# Finding the pressure that gives V3Ga (Pm-3n) a chosen volume per atom

The pressure is varied until the volume per atom of V3Ga (Pm-3n) comes to 12.2 Å³, within 0.1 Å³. The runs use PBEsol in VASP. Only 0, 4, 8 and 16 GPa are possible as settings for the runs.

At 0 GPa, the first value is 13.2 Å³. So far the result is too high. It is known that pressure lowers the volume per atom. This points to 8 GPa as the next setting, which gives 12.7 Å³. By a linear estimate from the last two runs, the target lies at about 16.0 GPa. The next run uses the nearest setting, 16 GPa, and gives 12.2 Å³. That lies within the tolerance around the target of 12.2 Å³. The search stops here.